The aim was to find, among 11 crystals that contain indium, a crystal whose mean nearest-neighbour distance equals 2.678 Å to within 0.030 Å. Each candidate was calculated in turn using r2SCAN in VASP.

For each candidate the mean atomic mass is already available, and the values are listed below.

<table>
<tr><th>candidate</th><th>structure</th><th>mean atomic mass (u)</th></tr>
<tr><td>Ga5InN6</td><td>Cm</td><td>45.6</td></tr>
<tr><td>Al2Ga3InN6</td><td>Cm</td><td>38.5</td></tr>
<tr><td>In3As2P</td><td>C2</td><td>87.5</td></tr>
<tr><td>GaInSb2</td><td>Pmn2_1</td><td>107.0</td></tr>
<tr><td>In2CdTe4</td><td>I-4</td><td>121.8</td></tr>
<tr><td>SrCrInO4</td><td>I4mm</td><td>45.5</td></tr>
<tr><td>In2BiSb</td><td>P-4m2</td><td>140.1</td></tr>
<tr><td>Lu2ScInN4</td><td>I-4m2</td><td>70.7</td></tr>
<tr><td>Ga2In2As3N</td><td>R3m</td><td>76.0</td></tr>
<tr><td>In3Ni2Ag</td><td>Cmmm</td><td>95.0</td></tr>
<tr><td>In4Sb3N</td><td>P-43m</td><td>104.8</td></tr>
</table>

Earlier data for crystals that contain indium suggest that the mean atomic mass and the mean nearest-neighbour distance vary together: where the mean atomic mass is higher, the mean nearest-neighbour distance is mostly larger as well. The choice of candidates followed this pattern. The first candidate, In3As2P, gave a mean nearest-neighbour distance of 2.595 Å. To raise the value, a candidate with a higher mean atomic mass was selected. In3Ni2Ag, with 95.0 u, gave 2.659 Å. As the value lies within the tolerance, this is the crystal sought, found after two runs.